Which of 10 crystals that contain aluminium has a band gap of 4.83 eV, within 0.20 eV? We calculate the band gap for one candidate at a time with WC in ABINIT 10.8.3. The structures used here come from a prior relaxation with LDA. The mean atomic mass is already known for each candidate and is listed below.

| candidate | structure | mean atomic mass (u) |
|---|---|---|
| AlN | NiAs type | 20.5 |
| YAlGa2P4 | Pm | 47.4 |
| YAlGa2As4 | Pm | 69.4 |
| AlN | zinc blende | 20.5 |
| ScAlGa2S6 | R3 | 40.4 |
| YAlGa2N4 | Pm | 38.9 |
| AlN | Pa-3 | 20.5 |
| LiAlPI | R3m | 47.9 |
| AlN | wurtzite | 20.5 |
| LuAlGa2S6 | R3 | 53.4 |

The choice is guided by earlier results for crystals that contain aluminium: those whose mean atomic mass is higher mostly have a band gap that is smaller. First up is ScAlGa2S6, which gives 0.94 eV. The value falls short, so we move to AlN (NiAs type), with a lower mean atomic mass of 20.5 u, and obtain 4.97 eV. This is the crystal we were looking for, so the search stops here.